Search among 10 films with (11-20) faces for a surface energy of 0.46 J/m², tolerance 0.07 J/m². Method: PET-OMAD-S in UPET, one candidate per run. Earlier calculations give the mean nearest-neighbour distance of each candidate:

| candidate | crystal structure | film | mean nearest-neighbour distance (Å) |
|---|---|---|---|
| TiNbC2(11-20) | R-3m | 4.6 Å | 2.1214 |
| GeSiC2(11-20) | R3m | 4.8 Å | 1.6609 |
| Ga2PN(11-20) | R3m | 7.0 Å | 2.0096 |
| V2Ru3Ge2(11-20) | R3m | 8.3 Å | 2.4382 |
| Mg2SeS(11-20) | P3m1 | 10.4 Å | 2.4383 |
| ZnSiSb2(11-20) | R3m | 10.7 Å | 2.5522 |
| Si2GeSnC2(11-20) | P3m1 | 7.0 Å | 1.9761 |
| SnPbTeS(11-20) | R3m | 8.8 Å | 2.7495 |
| MgTe(11-20) | wurtzite | 6.8 Å | 2.7345 |
| ZrSiC2(11-20) | P6_3mc | 8.4 Å | 1.9171 |

In earlier results for films with (11-20) faces, mean nearest-neighbour distance and surface energy mostly move in opposite directions. A larger mean nearest-neighbour distance points to a lower surface energy. The next candidate is picked on that basis.

1. Start: ZrSiC2(11-20), with a surface energy of 1.33 J/m².
2. The result is above target. We move to a larger mean nearest-neighbour distance and pick TiNbC2(11-20) (2.1214 Å). Result: 3.78 J/m².
3. TiNbC2(11-20) went the wrong way. So the mean nearest-neighbour distance is not all that counts. We go on. Since the result lies above the target, the next candidate should have a larger mean nearest-neighbour distance. The choice is SnPbTeS(11-20) (2.7495 Å), giving 0.28 J/m².
4. Linear estimate from the last two results: mean nearest-neighbour distance near 2.7172 Å. Closest remaining candidate: MgTe(11-20), at 2.7345 Å. Result: 0.34 J/m².
5. The result is below target. We move to a smaller mean nearest-neighbour distance and pick ZnSiSb2(11-20) (2.5522 Å). Result: 0.50 J/m².

This crystal fits the target 0.46 J/m². The search ends here, after five runs.